## Finding a given ionisation energy among films with (10-10) faces that contain bromine

The task is to find, among 8 films with (10-10) faces that contain bromine, one with an ionisation energy of 5.672 eV, within 0.070 eV. Candidates are calculated one by one with PBEsol in GPAW.

For each candidate, the band gap is known from earlier calculations. The table shows these values.

| candidate | crystal structure | film | band gap (eV) |
|---|---|---|---|
| KAgBr2(10-10) | P-3m1 | 3.7 Å | 2.271 |
| Cs2ScCoBr6(10-10) | P-3m1 | 6.6 Å | 0.897 |
| Ba3BrCl5(10-10) | – | 14 Å, Br at the surface | 4.370 |
| LiBr(10-10) | wurtzite | 7.2 Å | 4.986 |
| MgSn2Br6(10-10) | P-31m | 18.5 Å | 1.848 |
| RbZnBr3(10-10) | P6_3/mmc | 19.1 Å | 3.120 |
| CsCdBr3(10-10) | P6_3/mmc | 6.6 Å | 3.233 |
| Zn6As3BrCl2(10-10) | P31m | 6.2 Å | 1.442 |

Earlier work on films with (10-10) faces that contain bromine links band gap to ionisation energy. A larger band gap mostly comes with a higher ionisation energy. The choice of candidates follows this.

We start with Ba3BrCl5(10-10), which gives 6.919 eV.

Too high. Next comes RbZnBr3(10-10), whose band gap is smaller at 3.120 eV. Its result is 5.645 eV.

This crystal is the one we were looking for. The search ends after two runs.